The task is to find the biaxial strain in the (001) plane that brings the minimum direct gap of Zn2SiO4 (I-42d) to 2.750 eV within 0.004 eV. To this end, calculations were performed with PBE in VASP. Only the settings -1.5, -0.75, 0, +0.75 and +1.5 % are open to calculation in the present work.

The initial run was made at 0 % and produced 2.720 eV.

This value is too low, and a single run does not show in which direction to proceed. A second run was therefore made at −1.5 %, giving 2.751 eV.

The result is within the tolerance, so no further runs are required.